At what strain along [0001] under uniaxial stress does the volume per atom of GaN (wurtzite) come to 11.472 Å³, within a tolerance of 0.010 Å³? This is settled by calculations at the PBEsol level in VASP 6.6.1. Calculations are, however, available only at -1.6, -0.8, 0, +0.8 and +1.6 %, so the answer must be drawn from these settings alone.

The first run, at 0 %, gives 11.360 Å³. It is known that stretching a crystal usually gives it more volume. As the result obtained so far is too low, the search moves accordingly to +0.8 %, where the value is 11.416 Å³.

Taking the last two results to lie on a straight line gives an estimate of about +1.60 %, and the run is made at the nearest available setting, +1.6 %. It gives 11.474 Å³. The target of 11.472 Å³ is thereby met to within the tolerance, and the search stops here.